For BN (zinc blende), which pressure brings the minimum direct gap to 8.818 eV, give or take 0.005 eV? We find out by running LDA in Elk 10.4.9. For the structures, we relied on a prior relaxation with PBEsol. In this set of calculations, runs are possible at 0, 2, 4, 6 and 8 GPa and nowhere in between.

A first run at 0 GPa comes out at 8.724 eV. We started at the edge of the range and landed too low. From here the search can only go one way, so we try 4 GPa. This gives 8.772 eV. The last two runs, joined by a straight line, point to roughly 7.8 GPa. We take 8 GPa, the nearest option, which gives 8.818 eV. That is within the tolerance, so the search ends here after three runs.